Goal: among 14 crystals that contain tin, find one with a mean nearest-neighbour distance of 2.228 Å (tolerance 0.030 Å). Each candidate is calculated separately in VASP 6.6.1 at the HSE06 level.

Listed below is the mean atomic mass of every candidate, known in advance.

| candidate | structure | mean atomic mass (u) |
|---|---|---|
| SiSn | P6_3mc | 73 |
| CeSnO4 | P4/mmm | 54 |
| HfCd2Cu4SnS8 | Amm2 | 65 |
| Sn2SO3 | R-3m | 53 |
| SnO2 | Pa-3 | 50 |
| MgAg2SnTe3S | Cc | 97 |
| SnSiO4 | P321 | 35 |
| Be2SiSnSbAs3 | P1 | 64 |
| SnO2 | P1 | 50 |
| Si7Sn | Pmm2 | 39 |
| Zn4SiSn3P8 | C2 | 56 |
| CaSnSe2 | P4/mmm | 79 |
| Be2SiSnSb3As | P1 | 76 |
| CaSnO3 | I4/mcm | 41 |

For crystals that contain tin, earlier results link a higher mean atomic mass with a larger mean nearest-neighbour distance in most cases. Candidates are picked with this in mind. Starting with SnSiO4, the mean nearest-neighbour distance comes out at 1.725 Å. The result lies below the target. The next candidate therefore has a higher mean atomic mass: Be2SiSnSbAs3, at 64 u, which gives 2.336 Å. A straight line through the last two results puts the target at a mean atomic mass of about 59 u. Nearest among those left is Zn4SiSn3P8 (56 u), which gives 2.364 Å. For Zn4SiSn3P8 the value went the wrong way. The mean atomic mass alone does not decide the outcome. To bring the value down, SnO2 (Pa-3) is chosen (mean atomic mass 50 u, lower). Result: 2.080 Å. On a linear estimate, the required mean atomic mass is about 53 u. The nearest remaining crystal, Sn2SO3 with 53 u, gives 2.169 Å. The result is below target. Next comes CeSnO4, whose mean atomic mass is higher at 54 u, and it gives 2.245 Å. Close enough to 2.228 Å, so this crystal is the answer. Stopped after six runs.